This search looks for the pressure that gives CaTe (rock salt) a volume per atom of 30.966 Å³ ± 0.050 Å³. The runs are made with SevenNet-0+D3(BJ) in SevenNet. Results can be obtained at 0, 0.5, 1 and 1.5 GPa only.

The first run is at 1 GPa and gives 30.690 Å³.

So far the value is too low. It is known that pressure lowers the volume per atom. This points to 0 GPa as the next setting. The result is 31.317 Å³.

A straight line through the last two runs reaches the target near 0.56 GPa. The nearest available setting is 0.5 GPa, which gives 30.994 Å³.

This is within the tolerance of the target. The search ends with three runs in total.